This section looks for one among 12 point defects in crystals that contain gallium with a maximum gap near the Fermi level of 1.683 eV, within 0.100 eV. Candidates are calculated one at a time with PBEsol in the unnamed plane-wave code. The table below lists the distance to the site's neighbours of each candidate. These values come from earlier calculations.

| candidate | crystal structure | defect | mean distance to neighbours (Å) |
|---|---|---|---|
| GaBO3 | R-3c | Sn-doped, cell of 40 atoms | 2.192 |
| LaGaO3 | R-3c | Sn-doped, cell of 40 atoms | 2.104 |
| AlGaCu2S4 | I-42m | As-doped, cell of 32 atoms | 2.358 |
| GaIn3AsP3 | Cm | Cd-doped, cell of 32 atoms | 2.527 |
| Zn2GaNO2 | Cmc2_1 | Cd-doped, cell of 36 atoms | 2.154 |
| Y6ScGaN8 | C2/m | 12.5% O | 2.522 |
| Al5Ga2Sb2As5 | R3m | Zn-doped, cell of 42 atoms | 2.496 |
| GaAlP2 | P3m1 | 2.78% Se | 2.519 |
| AlGa2N3 | Imm2 | Si-doped, cell of 30 atoms | 1.785 |
| Ga5As4P | Cm | In-doped, cell of 30 atoms | 2.589 |
| Al2Ga4P5N | C2 | Zn-doped, cell of 36 atoms | 2.043 |
| AlGa3O6 | R3 | In-doped, cell of 40 atoms | 2.125 |

Earlier work on point defects in crystals that contain gallium gives a rule. A larger distance to the site's neighbours mostly means a smaller maximum gap near the Fermi level. The search follows this rule. The search begins with As-doped AlGaCu2S4, which gives 0.570 eV. This is too low. So the next candidate should have a smaller distance to the site's neighbours. It is Sn-doped LaGaO3, with a distance to the site's neighbours of 2.104 Å. It gives 3.187 eV. A straight line through the last two results puts the target at a distance to the site's neighbours of about 2.250 Å. Of the candidates left, Sn-doped GaBO3 comes nearest, at 2.192 Å. It gives 2.816 eV. The wanted distance to the site's neighbours lies between 2.192 Å and 2.358 Å, judging by the results and the rule that guided the search. No untried candidate falls in this range. The search therefore ends here, after three runs. The closest value was 0.570 eV, for As-doped AlGaCu2S4.